## Finding the thickness of a hydrogen-capped film with (10-10) faces that gives SiC (wurtzite) a chosen minimum direct gap

The question is which thickness of a hydrogen-capped film with (10-10) faces brings the minimum direct gap of SiC (wurtzite) to 3.4 eV, within 0.1 eV. Runs with PBEsol in VASP are used to find it. The calculations are available only at the following settings: 5.3, 8, 10.7 and 13.3 Å.

The initial setting is 13.3 Å. It gives 2.8 eV. The first run was made at an extreme setting. Its result was too low. This left only the settings on one side as candidates. The next choice was 10.7 Å, which gave 2.9 eV. A larger step in the same direction is needed. The run at 8 Å gives 3.1 eV. The result moved toward the target without reaching it. A run further along, at 5.3 Å, gives 3.4 eV. The result meets the target of 3.4 eV within the tolerance. No further run is needed, and the search ends after four runs.

For reference, the following table gathers the runs in their original order.

| thickness (Å) | minimum direct gap (eV) |
|---|---|
| 13.3 | 2.8 |
| 10.7 | 2.9 |
| 8 | 3.1 |
| 5.3 | 3.4 |